# Target mean nearest-neighbour distance of HfSiC2 (P6_3mc): scan over biaxial strain in the (0001) plane

The mean nearest-neighbour distance of HfSiC2 (P6_3mc) was to be brought to 1.9793 Å, within 0.0004 Å, by choice of the biaxial strain in the (0001) plane. The runs used PBE in VASP 6.6.1. The set of settings was fixed in advance at 0, +0.5, +1 and +1.5 %, so runs could be made at these values only.

A first run at 0 % gave 1.9765 Å. So far the value had been too low. It is known that stretching a crystal usually moves its atoms apart. On that basis +1 % was chosen next, and it gave 1.9823 Å. A straight line through the last two runs reached the target at about +0.48 %. The nearest setting available, +0.5 %, gave 1.9794 Å. This was within the tolerance, and the search ended after three runs.

All runs described above are listed below in the order in which they were made.

```
strain (%),mean nearest-neighbour distance (Å)
0,1.9765
1,1.9823
0.5,1.9794
```